The target was a minimum direct gap of 5.277 eV for Li4ZrTiSi2O10 (P4mm), within 0.030 eV, reached by varying the biaxial strain in the (001) plane. The calculations used HSE06 in VASP 6.6.1. The crystal structures had been relaxed with PBEsol before these calculations. Runs were possible only at -2.4, -1.2, 0, +1.2 and +2.4 %.

The first run, at 0 %, gave 5.412 eV. The value was above the target. With a single run the direction was unknown, so a second run followed at -1.2 %, giving 5.558 eV.

A straight line through the two latest runs gave about +1.1 % for the target, so the next run was at +1.2 %, the closest available. It gave 5.265 eV. This was close enough to 5.277 eV to end the search. In total it took three runs.